**Locating the biaxial strain in the (110) plane that gives Bi2SeO2 (I4/mmm) a chosen minimum direct gap**

Calculations with PBEsol, run in VASP, are used to find the biaxial strain in the (110) plane at which Bi2SeO2 (I4/mmm) has a minimum direct gap of 1.33 eV to within 0.02 eV. Runs can be performed only at 0, +1.2, +2.4 and +3.6 %.

At 0 %, the first result is 1.44 eV. The first run used a setting at one end of the available range, and its value was too high. Only settings on one side therefore remain, and the next is +2.4 %, which gives 1.19 eV. Drawing a straight line through the last two results gives about +1.1 %, so the next run is at +1.2 %, the nearest setting. It gives 1.32 eV. The result is close enough to the target, and no further runs are needed.

Table of runs, in order of execution:

| strain (%) | minimum direct gap (eV) |
|---|---|
| 0 | 1.44 |
| 2.4 | 1.19 |
| 1.2 | 1.32 |